The aim here is to find, among 15 crystals that contain oxygen, one with a band gap of 6.14 eV to within 0.20 eV. Each candidate is calculated in turn using GLLB-SC in GPAW. The structures used here come from a prior relaxation with HSE06. For guidance, the table below gives the known mean atomic mass of every candidate.

```
candidate         structure  mean atomic mass (u)
SrSnO3     cubic perovskite                  50.9
Ba2ZrTiO6              Cmcm                  51.0
BaTiO3                 Amm2                  46.6
ZnSnO3                  R3c                  46.4
SnO2                  I-42d                  50.2
Na2BiSbO4                C2                  55.1
TiO2                 rutile                  26.6
NbAlPb2O6             Fm-3m                  63.0
WO3                  P6/mmm                  58.0
GeO2               P4_12_12                  34.9
TiSnO4                I-4m2                  38.4
SrSnO3                 Imma                  50.9
LiNbO3                  R3c                  29.6
CaSiO3     cubic perovskite                  23.2
InAgO2                 R-3m                  63.7
```

Looking at earlier results for crystals that contain oxygen, a higher mean atomic mass usually comes with a smaller band gap. The search makes use of this.

First up is SrSnO3 (cubic perovskite), which gives 3.66 eV. The value falls short, so we move to LiNbO3, with a lower mean atomic mass of 29.6 u, and obtain 6.18 eV. So this crystal is the one sought, found in two runs.